Question: which strain along [111] under uniaxial stress brings the volume per atom of K2SiF6 (Fm-3m) to 14.625 Å³, within 0.010 Å³? Method: r2SCAN in the unnamed plane-wave code. Calculations can be run at -1.5, 0, +1.5 and +3 % and at no other settings.

The first calculation is done at 0 %. It gives 14.414 Å³. The value so far is too low. It is known that stretching a crystal usually gives it more volume. The next setting is therefore +3 %. It gives 14.620 Å³. This is within the tolerance of the target. The search ends.